## Finding the share of Pb replaced by Sn at which PbTe (rock salt) reaches the wanted density

The task was to find, by calculation with LDA in Quantum ESPRESSO 7.5, the share of Pb replaced by Sn at which PbTe (rock salt) has a density of 8.2 g/cm³ within 0.1 g/cm³. Keep in mind that we can run it at 0, 25, 50, 75 and 100 %, and at no other setting.

The first run was at 50 %, with a result of 7.7 g/cm³.
That is too low, and from one run alone it isn't clear which way to go, so the second run was at 25 %. It gave 8.2 g/cm³.
That meets the target within the tolerance, so there was no need to go further. In all, the search used two runs.